Matching a required maximum atomic spin moment within a set of crystals that contain platinum

The task is to find which of 10 crystals that contain platinum has a maximum atomic spin moment of 3.84 μB, within 0.08 μB. The maximum atomic spin moment is calculated with optB86b-vdW in VASP 6.6.1, one candidate at a time. The table below lists the density of states near the Fermi level of each candidate, as known from earlier calculations.

| candidate | structure | DOS within 0.2 eV of the Fermi level (states/eV per atom) |
|---|---|---|
| CoNiPdPt | Pmmm | 1.4 |
| FeNiPt2 | P4/mmm | 0.9 |
| FeCo2Pt | P2/m | 0.9 |
| Ni3Pt | Cu3Au type | 1.7 |
| MnPt | CsCl type | 0.6 |
| FeNiPdPt | Pmmm | 0.9 |
| Fe2PdPt | P4/mmm | 0.6 |
| MnPtSb | half-Heusler | 0.3 |
| MnNiPdPt | Pmmm | 0.9 |
| MnGaPt | P6_3/mmc | 0.6 |

Among crystals that contain platinum, a higher density of states near the Fermi level has mostly gone together with a smaller maximum atomic spin moment in earlier results, and the search makes use of this.

1. The first candidate is FeNiPt2, whose maximum atomic spin moment comes out as 3.10 μB.
2. Since the value is too low, the next candidate is Fe2PdPt, with a lower density of states near the Fermi level of 0.6 states/eV per atom. Its result is 2.85 μB.
3. Against expectation, Fe2PdPt ends up further from the target. The density of states near the Fermi level is a guide, not a law, and the search continues. To bring the value up, we move to a lower density of states near the Fermi level and take MnPtSb, at 0.3 states/eV per atom. The calculation gives 3.79 μB.

The result meets the target of 3.84 μB within the tolerance, and this crystal is the one sought.